The bulk modulus of crystals with the fluorite structure: a screening for a specified value

Among 9 crystals with the fluorite structure, a crystal with a bulk modulus of 245 GPa, within 6 GPa, is sought. Candidates are calculated one after another with PET-OMat-S, using UPET.

Values of the volume per atom from earlier calculations are available for all candidates and are collected below.

| candidate | volume per atom (Å³) |
|---|---|
| FeSi2 | 13.1 |
| MnAl2 | 17.2 |
| ZrS2 | 20.5 |
| HfO2 | 10.9 |
| TiAl2 | 19.9 |
| ZrO2 | 11.2 |
| TiO2 | 9.4 |
| NbH2 | 8.0 |
| ScH2 | 9.1 |

Earlier results show a trend for crystals with the fluorite structure: those with a larger volume per atom mostly have a lower bulk modulus. Candidates are chosen with this in mind. For ZrS2, the first candidate, the result is 105 GPa. To bring the result up, a candidate with a smaller volume per atom is needed. The next calculation is for ZrO2, with a volume per atom of 11.2 Å³, and gives 236 GPa. Joining the last two results by a straight line places the target near a volume per atom of 10.6 Å³. Among the candidates left, HfO2 (10.9 Å³) is the closest, and its calculation yields 247 GPa. The crystal thus meets the target of 245 GPa, and the search concludes.